At which number of layers does the electron affinity of MoS2 (P6_3/mmc) reach 4.65 eV, within 0.01 eV? Calculations with LDA in PySCF answer this. All calculations use structures relaxed earlier with PBE+D3(BJ). Calculations can be run at 1, 2, 3 and 5 layers and at no other settings.

At 1 layer, the first calculation gives 4.36 eV.

Result of the first run, at the edge of the range: too low. The search therefore moves to the only side left and runs 2 layers, obtaining 4.49 eV.

Continuing in the same direction to 3 layers gives 4.58 eV.

Not far enough yet. The run at 5 layers, further in the same direction, gives 4.65 eV.

This meets the target 4.65 eV within the tolerance. The search ends here, after four runs.